We calculate the density of 11 crystals of space group Pmm2 one by one with PBE in SIESTA until one lands within 0.100 g/cm³ of 5.086 g/cm³. The mean atomic mass is known beforehand for each candidate:

| candidate | mean atomic mass (u) |
|---|---|
| KLaZr2O6 | 46 |
| Nb2V3Mo3 | 78 |
| Sn2SeS | 87 |
| Pd3AsP | 85 |
| KLaHf2O6 | 63 |
| TiTaNb2Si4 | 66 |
| KLaTi2O6 | 37 |
| Ag3Pd3Sn2 | 110 |
| AlIn7As8 | 89 |
| CaS3 | 34 |
| Sr2ZrSnO6 | 48 |

The choice draws on earlier results for crystals of space group Pmm2: where the mean atomic mass is higher, the density is mostly higher as well.

We start with KLaHf2O6, which gives 7.408 g/cm³.

The result exceeds the target. We move to a lower mean atomic mass and take CaS3 (34 u), which yields 2.561 g/cm³.

A straight line through the last two results puts the target at a mean atomic mass of about 49 u. The closest remaining candidate is Sr2ZrSnO6, at 48 u, and it gives 5.580 g/cm³.

Fitting a straight line to the last two points gives a mean atomic mass of roughly 46 u. Of the remaining crystals, KLaZr2O6 comes closest at 46 u. It yields 5.243 g/cm³.

Above target. Next comes KLaTi2O6, with a lower mean atomic mass (37 u), and the result is 4.998 g/cm³.

KLaTi2O6 returns 4.998 g/cm³ and meets the target, which closes the search after five runs.